Selection from point defects in crystals that contain sulfur by change in volume per atom

Among 15 point defects in crystals that contain sulfur, a crystal with a change in volume per atom of 1.02 %, within 0.10 %, was sought. The change in volume per atom was calculated for one candidate at a time with PBE+D3(BJ) in GPAW 26.7.0. The distance to the site's neighbours of each candidate, taken from earlier calculations, is listed below.

```
candidate,crystal structure,defect,mean distance to neighbours (Å)
TiS2,CdI2 type,"11.1% Sc, +3% biaxial strain in the (0001) plane",2.53
TaSn2SeS5,P3m1,"Br-doped, cell of 36 atoms",2.81
ZrMoS4,R3m,"Hf-doped, cell of 24 atoms",2.51
NbS2,R3m,4.17% Cl,2.55
SnS2,P6_3mc,"P-doped, cell of 24 atoms",2.58
Hf2Se3S,P-3m1,"P-doped, cell of 36 atoms",2.54
Ga4Te3S,P3m1,8.33% As,2.44
ZrTiSe2S2,P3m1,"I-doped, −3% biaxial strain in the (0001) plane, cell of 24 atoms",2.90
TaWSe2S2,P3m1,12.5% P,2.44
GaS,P6_3/mmc,"Ge-doped, +0.8% biaxial strain in the (0001) plane, cell of 32 atoms",2.45
In4Te2SeS,P3m1,"As-doped, cell of 32 atoms",2.63
ZrTiS4,P-3m1,"Br-doped, cell of 24 atoms",2.74
SnSeS,P3m1,"Br-doped, cell of 27 atoms",2.89
GaInS2,P-6m2,"Sn-doped, cell of 32 atoms",2.57
GaIn3Se3S,P3m1,"Te-doped, cell of 32 atoms",2.80
```

Within point defects in crystals that contain sulfur, earlier results link a larger distance to the site's neighbours to a larger change in volume per atom in most cases. The candidates were chosen on this basis. First, NbS2 with 4.17% Cl was calculated. The result is 0.39 %. Since the value falls short of the target, As-doped In4Te2SeS was taken next because of its larger distance to the site's neighbours of 2.63 Å. The result is -1.03 %. Against the rule of thumb, As-doped In4Te2SeS lies further from the target. Other factors than the distance to the site's neighbours evidently matter. The search continues. Since the value falls short of the target, Br-doped SnSeS was taken next because of its larger distance to the site's neighbours of 2.89 Å. The result is 2.24 %. A straight line through the last two results puts the target at a distance to the site's neighbours of about 2.79 Å. Of the remaining candidates, Te-doped GaIn3Se3S (2.80 Å) comes nearest and gives 2.45 %. Contrary to the expected trend, the result for Te-doped GaIn3Se3S is further from the target. The distance to the site's neighbours is therefore not all that counts. Further candidates were calculated. Since the value exceeds the target, Br-doped ZrTiS4 was taken next because of its smaller distance to the site's neighbours of 2.74 Å. The result is 1.05 %. This crystal meets the criterion, and the search stops here.